Finding the pressure that gives HfWO5 (I4mm) a chosen band gap

At what pressure does the band gap of HfWO5 (I4mm) reach 1.951 eV, to within 0.020 eV? We answer this with calculations using r2SCAN+rVV10 in VASP. Before these calculations, the structures were relaxed with a different method, r2SCAN. Only the settings 0, 4, 8 and 12 GPa are open to calculation, and no values in between can be tried.

Our first calculation is made at 12 GPa. It gives 2.190 eV.

An extreme setting was used first, and it produced a value above what we want. The search can only go one way from there. The next run, with 4 GPa, gives 1.947 eV.

This result lies within the tolerance, which completes the search.

For exactly 1.951 eV, interpolation between the runs suggests a setting of about 4.13 GPa.